Target: a longitudinal speed of sound of 5.068 km/s, within 0.070 km/s, from a pool of 10 crystals of space group I4/mmm that contain gallium. Each run covers one candidate, using PET-OMat-S in UPET 0.3.1.

From earlier calculations, the mean nearest-neighbour distance of every candidate is already known:

| candidate | mean nearest-neighbour distance (Å) |
|---|---|
| TiCr2Ga5 | 2.6295 |
| TaGa3 | 2.7014 |
| Cr2Ga | 2.4716 |
| TiGa5Cu2 | 2.6773 |
| YGa2Pt2 | 2.6351 |
| ThGa2Ru2 | 2.6289 |
| Sc2GaN3 | 2.1652 |
| Ga2FeNi5N2 | 2.0446 |
| TiMn2Ga5 | 2.6157 |
| BaGa2B2 | 2.4609 |

For crystals of space group I4/mmm that contain gallium, earlier results mostly pair a larger mean nearest-neighbour distance with a lower longitudinal speed of sound. Candidates are picked with this in mind. First up is TaGa3: 4.757 km/s. Too low. Moving to a smaller mean nearest-neighbour distance, we try YGa2Pt2 (2.6351 Å) and get 3.870 km/s. The rule of thumb fails for YGa2Pt2, whose result moved away from the target. Mean nearest-neighbour distance is not everything, so we keep going. With the result too low, we turn to Cr2Ga, which has a smaller mean nearest-neighbour distance (2.4716 Å). Result: 5.685 km/s. Too high. Moving to a larger mean nearest-neighbour distance, we try TiMn2Ga5 (2.6157 Å) and get 5.088 km/s. Here the search ends, since this is the crystal that was looked for.